## Finding a target formation energy within crystals of space group R-3m

Which of 12 crystals of space group R-3m has a formation energy of −0.5012 eV/atom, within 0.0700 eV/atom? I calculate the formation energy with MACE-MPA-0 in MACE, one candidate at a time. The mean nearest-neighbour distance of each candidate is known from earlier calculations and is listed below.

```
candidate	mean nearest-neighbour distance (Å)
Fe2Ni2Pt	2.526
MgSiAs2	2.602
InAuO2	2.112
Pt4B	2.265
Ti2Nb2MoC5	2.195
Mg6CuO7	2.124
Al4Cu	2.698
ZrCrN2	2.146
NbCrN2	2.096
Ni4CuAgSn2	2.568
CdSnSe2	2.928
ZrTi4N5	2.142
```

I chose candidates with this in mind: among crystals of space group R-3m, earlier results show that the formation energy is mostly higher where the mean nearest-neighbour distance is larger.

The first candidate is NbCrN2, with a formation energy of −0.6736 eV/atom.

Since the value is below the target, I choose ZrCrN2, whose mean nearest-neighbour distance is larger at 2.146 Å. Its result is −1.0032 eV/atom.

The result for ZrCrN2 moved away from the target, against the rule of thumb, so the mean nearest-neighbour distance is not all that counts. I continue the search. To bring the value up, I pick Pt4B, with a larger mean nearest-neighbour distance (2.265 Å), and get −0.1619 eV/atom.

A linear estimate from the last two results points to a mean nearest-neighbour distance near 2.217 Å. The closest remaining candidate is Ti2Nb2MoC5, at 2.195 Å, which gives −0.5411 eV/atom.

This crystal meets the target of −0.5012 eV/atom, which ends the search.